For WMoS4 (P-3m1), we search for the biaxial strain in the (0001) plane that brings the density to 6.352 g/cm³ within 0.008 g/cm³. Each run is an r2SCAN+D3(BJ)+SOC calculation in the unnamed code. We can run the calculation at -0.5, 0, +0.5 and +1 %, and at no other setting.

A first run at 0 % yields 6.300 g/cm³. The result so far is too low, and stretching a crystal usually lowers its density. On that basis the search continues with -0.5 %, which returns 6.351 g/cm³. With this result inside the tolerance, the search is complete. It took two runs in total.